**Finding the biaxial strain in the (0001) plane that gives KNbO3 (R3m) a chosen density**

For KNbO3 (R3m), the aim is a density of 4.675 g/cm³, within 0.007 g/cm³. The biaxial strain in the (0001) plane is varied, and each setting is calculated with PET-MAD-S 1.6+D3(BJ) in UPET 0.3.1. Runs can be carried out at -2.25, -1.5, -0.75 and 0 %, and at no other setting.

Starting at 0 %, the calculation returns 4.626 g/cm³.

The value so far is too low. It is known that stretching a crystal usually lowers its density. The next run therefore uses -0.75 %, which gives 4.676 g/cm³. With this value the target is reached within the tolerance. The search is complete.